Search over biaxial strain in the (100) plane for a target mean nearest-neighbour distance of MnFe2Ni6Pt3 (Pmm2)

A search was made for the biaxial strain in the (100) plane that brought the mean nearest-neighbour distance of MnFe2Ni6Pt3 (Pmm2) to 2.5120 Å, within 0.0006 Å, using calculations with PBEsol in Quantum ESPRESSO 7.5. The calculations were restricted to 0, +1.2, +2.4 and +3.6 %, and no other settings were available.

The initial setting was +3.6 %, for which 2.5056 Å was obtained.

Since the first run already lay at an end of the range and fell below the target, the remaining choices lay on a single side. The search moved to +2.4 %, where the result was 2.5100 Å.

The direction of the last step was correct, but the target had not yet been reached. A run at 0 % gave 2.5151 Å.

A straight line through the last two results reached the target at about +1.5 %. The nearest available setting was +1.2 %, which gave 2.5132 Å.

Between the neighbouring settings +1.2 % and +2.4 % the value passed the target of 2.5120 Å, yet both results remained outside the tolerance. Setting +1.2 % gave the closest value, 2.5132 Å, and a straight line through the two results reached the target near +1.6 %.

The runs were made in the order shown in the table below.

```
strain (%)  mean nearest-neighbour distance (Å)
3.6                                      2.5056
2.4                                      2.5100
0                                        2.5151
1.2                                      2.5132
```